## Tuning the band gap of ThO2 (Pnma) through the strain along [010] under uniaxial stress

The aim is to find the strain along [010] under uniaxial stress at which the band gap of ThO2 (Pnma) reaches 3.921 eV, within 0.020 eV. Calculations with rSCAN in VASP are used to answer this. Before these calculations, the structures were relaxed with a different method, r2SCAN. At settings other than -2, -1, 0, +1 and +2 %, no runs could be done.

We start at 0 %, which gives 4.007 eV. Too high so far, and with only one run the direction is not known. A second run at −2 % gives 3.841 eV. A straight line through the last two runs reaches the target at about −1.0 %. The nearest available setting is −1 %, which gives 3.926 eV. The result lies close enough to 3.921 eV to count as a match, and the search stopped here.